**Searching crystals that contain bismuth for a chosen effective electron mass**

We look for a crystal among 8 crystals that contain bismuth with an effective electron mass of 0.411 mₑ. A deviation of up to 0.030 mₑ is accepted. Each candidate is calculated separately with GPAW at the PBEsol level. The crystal structures were relaxed beforehand with r2SCAN.

Earlier calculations give the band gap of each candidate. The table below lists them.

\begin{tabular}{lrr}
\hline
candidate & structure & band gap (eV) \\
\hline
NbPb2BiO6 & I4/m & 1.25 \\
AlCoBi2O6 & R3 & 0.65 \\
NaBiTe2 & Fdd2 & 0.82 \\
Y2Mg3Bi4 & P-43m & 0.87 \\
TaPb2BiO6 & Pmm2 & 1.34 \\
BiVO4 & I4\_1/amd & 2.47 \\
NaBiTe2 & I4\_1/amd & 0.35 \\
BiBrO & Pnma & 2.56 \\
\hline
\end{tabular}

Among crystals that contain bismuth, a larger band gap mostly goes with a larger effective electron mass. This comes from earlier results. It helps us pick the next candidate. The first candidate is TaPb2BiO6. Its effective electron mass comes out as 0.556 mₑ. The result is above the target. The next candidate should have a smaller band gap. We take Y2Mg3Bi4, whose band gap is 0.87 eV, and get 0.142 mₑ. From a linear estimate, the target sits at a band gap of about 1.18 eV. NbPb2BiO6 (1.25 eV) is the closest candidate left. We get 0.408 mₑ. This is the crystal the search was after. It took three runs to find it.